Matching a wanted shear modulus within crystals that contain thallium

Candidates come from a set of 10 crystals that contain thallium, and PET-MAD-S 1.6 calculations in UPET 0.3.1 give the shear modulus of each in turn until one reaches 24 GPa, within 1 GPa. Earlier calculations provide the following values of the formation energy for the candidates.

| candidate | formation energy (eV/atom) |
|---|---|
| KTlAs2F12 (P-1) | -2.509 |
| TlPt5Pb (P4/mmm) | -0.043 |
| TaNbTl6Se8 (P-43m) | -0.730 |
| SrTl2PbI6 (C2/m) | -1.283 |
| CsTlIBr (P4/mmm) | -1.443 |
| TlPbI3 (Pnma) | -0.919 |
| TiZnTl2S4 (C2/m) | -0.951 |
| CsHfTlF6 (P3m1) | -3.460 |
| Mg10Al3Tl (Cm) | -0.014 |
| TiTlCuN2 (P-4m2) | -0.405 |

The search draws on earlier results for crystals that contain thallium, which show that a higher formation energy mostly comes with a higher shear modulus.

1. For the first candidate, TlPbI3, the calculation yields a shear modulus of 7 GPa.
2. Too low, so we turn to Mg10Al3Tl, whose formation energy of -0.014 eV/atom is higher. It gives 24 GPa.

That identifies the crystal in question, which ends the search after two runs.